## Finding among crystals of space group P3m1 a crystal with a target maximum zone-centre phonon frequency without LO shift

Out of 11 crystals of space group P3m1, the aim was to find one with a maximum zone-centre phonon frequency without LO shift of 317.03 cm⁻¹, allowing 6.00 cm⁻¹. Candidates were calculated one after another with PBE in VASP. Each candidate's bulk modulus had been calculated earlier. The values were as follows.

```
candidate    bulk modulus (GPa)
ScAlP2                       69
AlCoCu                      135
In2SbP                       45
MgHgTeSe                     37
MgZn3Te2S2                   50
Mg3Zn2CdTe6                  37
Hg3TeS2                      43
Mg3Zn2CdSe6                  48
Mg3Zn2CdS6                   59
Cd2Hg2TeS3                   45
MgCdTe2                      35
```

Among crystals of space group P3m1, earlier results showed that the maximum zone-centre phonon frequency without LO shift was mostly higher where the bulk modulus was higher. The search followed this trend. The first candidate was Cd2Hg2TeS3, whose maximum zone-centre phonon frequency without LO shift came out as 266.57 cm⁻¹. Since the value was below the target, the search moved to a higher bulk modulus with ScAlP2, at 69 GPa, which gave 380.21 cm⁻¹. The linear estimate from the last two runs was a bulk modulus of about 56 GPa. Among the crystals left, Mg3Zn2CdS6, at 59 GPa, was nearest, and its calculation gave 393.54 cm⁻¹. The calculation for Mg3Zn2CdS6 moved the result away from the target. The rule of thumb had not held here, so bulk modulus could not be the whole story, and we went on. Since the last result was too high, a candidate with a lower bulk modulus was taken. For Mg3Zn2CdSe6 (48 GPa), 314.49 cm⁻¹ was obtained. This crystal met the target within the tolerance, and the search ended after four runs.